Here we search for the strain along [100] under uniaxial stress that gives Sr2PbO4 (Pbam) a uniaxial stress of −0.9 GPa, within 0.2 GPa. Each run is a calculation with PET-OMat-S in UPET 0.3.1. The available settings are -1.5, -0.75, +0.75 and +1.5 %, and runs can only be done at these values.

The first run, at −1.5 %, gives −2.0 GPa. So far the value is too low. Here some physics helps: more stretching needs more tensile stress. Following that, we try +0.75 % and get 1.0 GPa.

The linear estimate from the last two runs is about −0.67 %. The closest setting we can use is −0.75 %, which gives −1.0 GPa. This result is within the tolerance, and we are done after three runs.

For an overview, the following table collects all the runs in the order they were carried out.

```
strain (%)  uniaxial stress (GPa)
−1.5                         −2.0
0.75                          1.0
−0.75                        −1.0
```